### Strain along [001] under uniaxial stress as a control on the volume per atom of BaMnBiP (I4/mmm)

I sought the strain along [001] under uniaxial stress at which the volume per atom of BaMnBiP (I4/mmm) comes to 27.21 Å³ with a tolerance of 0.03 Å³, running PBE calculations in VASP 6.6.1 at several settings. The available data are limited to the settings -4.5, -3, -1.5 and 0 %.

At 0 %, the starting point, the result is 27.83 Å³. It is known that stretching a crystal usually gives it more volume. With the current value too high, this points me towards -3 %, where the result is 27.38 Å³. From the last two runs, a linear estimate puts the target at roughly -4.1 %. At -4.5 %, the nearest available setting, the result is 27.19 Å³. This lies within the tolerance of the target, so I end the search here, after three runs.